At what biaxial strain in the (110) plane does the volume per atom of NiSb3 (Im-3) reach 24.48 Å³, within 0.02 Å³? Calculations with MACE-MPA-0 in MACE 0.3.16 are used to answer this. The available settings are limited to -1.5, -1, -0.5 and 0 %.

The search begins at 0 %, with a result of 24.77 Å³. The value so far is too high. Since stretching a crystal usually gives it more volume, the next setting is -1 %, which gives 24.47 Å³. The result lies within the tolerance, so the search stops here.